# Protocol: the biaxial strain in the (0001) plane needed for a target strain normal to the plane of MnSnO3 (R-3)

The question is at which biaxial strain in the (0001) plane the strain normal to the plane of MnSnO3 (R-3) reaches 3.4 %, within 0.3 %. I answer it with MACE-MPA-0 calculations in MACE. The protocol allows runs at -3, -1.5, +1.5 and +3 % and at no other settings.

The first run, at +1.5 %, gives -1.5 %. The last run left the value too low. Given that a crystal that is stretched in a plane usually gets thinner across it, the next setting should be -3 %. With it I get 3.4 %. This is within the tolerance, so I stop here.